Our task is to find, among 11 crystals of three elements, a crystal with an effective hole mass of 1.2 mₑ, within 0.1 mₑ. Each candidate is calculated in turn with r2SCAN, using VASP.

Earlier calculations provide the band gap for each of the candidates, and we collect these values in the table that follows.

| candidate | band gap (eV) |
|---|---|
| B2PN (R3m) | 0.556 |
| HgPb3Se4 (R-3m) | 0.516 |
| Ga3AsP2 (I-4m2) | 1.745 |
| TiRhAs (half-Heusler) | 1.044 |
| K3NbSe4 (R3c) | 2.042 |
| Sc2AlN3 (Immm) | 0.876 |
| VGaO4 (C2/m) | 2.486 |
| ZnHg3S4 (P6_3mc) | 0.411 |
| AuIrS2 (R-3m) | 1.264 |
| AlIn3N4 (Pc) | 0.820 |
| YBO3 (cubic perovskite) | 3.303 |

Since earlier results for crystals of three elements mostly pair a larger band gap with a larger effective hole mass, we can use the band gap to steer the search among these candidates.

Beginning with B2PN, we find an effective hole mass of 0.3 mₑ.

To raise the result, a candidate with a larger band gap is selected: K3NbSe4 (2.042 eV), giving 1.2 mₑ.

With this result inside the tolerance, we have found the crystal we were looking for.